MgSiO3 (C2/m): finding the thickness of a film with (100) faces that gives the wanted electron affinity

At which thickness of a film with (100) faces does the electron affinity of MgSiO3 (C2/m) reach 3.307 eV, within 0.009 eV? I answered this with PBEsol calculations in Quantum ESPRESSO 7.5. I have 5.2, 10.3, 15.5 and 20.7 Å to choose from when setting up runs, and nothing in between.

Starting at 20.7 Å, I get 3.239 eV. Since the starting setting was already an extreme one and the result was too low, I could only move in one direction. The next run, with 10.3 Å, gives 3.312 eV. That is within the tolerance, so the search ends here.